**Which biaxial strain in the (100) plane gives Cs2ZnCdO3 (Pc) the volume per atom we want**

At what biaxial strain in the (100) plane does the volume per atom of Cs2ZnCdO3 (Pc) come to 18.60 Å³ (within 0.03 Å³)? To find out, we ran PBEsol calculations in Quantum ESPRESSO. Runs can only be done at the following settings: 0, +1, +2 and +3 %.

Starting at +3 %, we get 19.04 Å³.

We know that stretching a crystal usually gives it more volume. With the current value too high, that points toward +1 %, which comes out at 18.61 Å³. This falls inside the tolerance, so the search is finished.